Which of 8 crystals of space group P4/mmm has a basal-plane thermal expansion coefficient at 300 K of 20.41 ×10⁻⁶/K, within 0.60 ×10⁻⁶/K? To answer this, PBEsol calculations in VASP were run for one candidate at a time.

Values of Debye temperature for all candidates were available from earlier calculations and are tabulated below.

```
candidate  elastic Debye temperature (K)
NbIr                                 373
CdPt                                 253
Ti2CN                                977
NbAlRu2                              497
Cd3SnTe4                             201
Hf2CN                                568
Al2NiRu                              558
Cd3SnSe4                             239
```

The choice of candidates followed a trend seen in earlier results for crystals of space group P4/mmm: where the Debye temperature was higher, the basal-plane thermal expansion coefficient at 300 K was mostly smaller.

The first calculation, for CdPt, returned 12.57 ×10⁻⁶/K. Too low. A lower Debye temperature was sought, and Cd3SnTe4, at 201 K, gave 23.04 ×10⁻⁶/K. The last two results, joined by a straight line, pointed to a Debye temperature of about 214 K. Among the remaining crystals, Cd3SnSe4 was closest at 239 K, giving 21.67 ×10⁻⁶/K. Search outcome: no match after three runs. Expected Debye temperature of the wanted crystal, from the data and the search rule: 239 K to 253 K. Untried candidates in that range: none. Closest result: Cd3SnSe4, 21.67 ×10⁻⁶/K.